# Target minimum direct gap in crystals of four elements

Which of 12 crystals of four elements has a minimum direct gap of 3.6 eV, within 0.1 eV? The minimum direct gap is calculated with PBEsol in Quantum ESPRESSO 7.5, one candidate at a time. The candidates and their formation energies, as obtained in earlier calculations, are as follows.

```
candidate   structure  formation energy (eV/atom)
YScGa2N4         P4mm                      −0.999
Ba3Nb2PbO9      P-3m1                      −2.712
LaYAl2O6        I-42m                      −3.396
Al2In2As3P         Cm                      −0.322
MgCd3Se2S2        R3m                      −0.767
Al3B2AsP4         R3m                      −0.173
Sr2HfPbO6        P4/m                      −2.621
Ba2SrHf3O9     P4/mmm                      −3.471
Al4GaP4N         Imm2                      −0.552
LaScHf2O7          C2                      −3.497
Y6ScInN8         C2/m                      −1.633
Al3In2As4P       Imm2                      −0.340
```

For crystals of four elements, earlier results indicate that the minimum direct gap is mostly smaller where the formation energy is higher. The choice of candidates follows this trend. For Al3In2As4P, the first candidate, the minimum direct gap comes out at 1.0 eV. Since the value is below the target, the next candidate has a lower formation energy: Ba3Nb2PbO9 at −2.712 eV/atom, giving 2.2 eV. To bring the value up, LaScHf2O7 is chosen for its lower formation energy of −3.497 eV/atom. It yields 4.3 eV. A linear estimate from the last two results points to a formation energy near −3.235 eV/atom. The closest remaining candidate is LaYAl2O6, at −3.396 eV/atom, with 3.6 eV. This is the crystal the search was looking for.